**Log: strain normal to the plane of BiSbTe2Se (Cm) as a function of biaxial strain in the (001) plane**

Using PET-OMat-S+D3(BJ) in UPET, I vary the biaxial strain in the (001) plane until the strain normal to the plane of BiSbTe2Se (Cm) is -1.666 % to within 0.300 %. My runs have to be done at one of -3, -1.5, +1.5 and +3 %.

First setting tried: -3 %. Result: 3.344 %.

The current value is too high, and a crystal that is stretched in a plane usually gets thinner across it. That points me to +1.5 %, which came out at -1.479 %. Close enough to -1.666 %. Search done.